# Pressure required for a target lattice parameter a of In2TeSe (P4/mmm)

Calculations with LDA in CP2K determine the pressure at which the lattice parameter a of In2TeSe (P4/mmm) comes to 3.516 Å, within 0.005 Å. Calculations are available only at 0, 1.5, 3 and 6 GPa.

The first run, at 0 GPa, gives 3.608 Å. Because pressure usually shortens the lattice parameters, a value that is too high calls for a move to 3 GPa. That setting gives 3.558 Å.

The last two runs, joined by a straight line, reach the target at about 5.5 GPa. The run at 6 GPa, the nearest setting, yields 3.517 Å. The target 3.516 Å is met within the tolerance, which ends the search after three runs.

The runs above are tabulated in the order made.

| pressure (GPa) | a (Å) |
|---|---|
| 0 | 3.608 |
| 3 | 3.558 |
| 6 | 3.517 |